This search looks for a crystal among 11 crystals of space group Pm whose minimum optical phonon frequency comes to 32.83 cm⁻¹, to within 3.00 cm⁻¹. Each is calculated in turn with PBE in the unnamed plane-wave code.

Bulk modulus of the candidates, from earlier calculations:

```
candidate  bulk modulus (GPa)
In6SbAs5                   46
HfGe5N8                   152
La2YAlO6                   90
Hf5GeN8                   121
Mg2ZnCdS4                  57
In4SbAsP2                  49
La2YScO6                   58
AlGa2As2P                  68
ZnAl6SiN8                 192
Al4Ni3Pt                  154
Si7Sn                      78
```

Earlier results on crystals of space group Pm show a trend: where bulk modulus is higher, minimum optical phonon frequency is mostly higher. Candidates are chosen with this in mind.

Si7Sn is run first and gives 40.77 cm⁻¹.

Result too high. Next candidate La2YScO6, bulk modulus 58 GPa, lower than before. Result 82.74 cm⁻¹.

La2YScO6 breaks the rule of thumb. Other factors besides bulk modulus matter here. Result too high. Next candidate In6SbAs5, bulk modulus 46 GPa, lower than before. Result 33.94 cm⁻¹.

The result is close enough to 32.83 cm⁻¹, so this crystal is the one. Search finished.